### Matching the in-plane stress of Hf5CN4 (R-3m) to a target value through the biaxial strain in the (0001) plane

For Hf5CN4 (R-3m), the biaxial strain in the (0001) plane giving an in-plane stress of -4.4 GPa (within 0.8 GPa) is determined by a series of LDA runs in Quantum ESPRESSO. Calculations are available for -1.5, -0.75, +0.75 and +1.5 % only.

At +0.75 %, the first run yields 4.0 GPa. It is known that more stretching needs more tensile stress. As the current value is too high, -0.75 % is run next and gives -4.0 GPa. The target is thus met within the tolerance after two runs.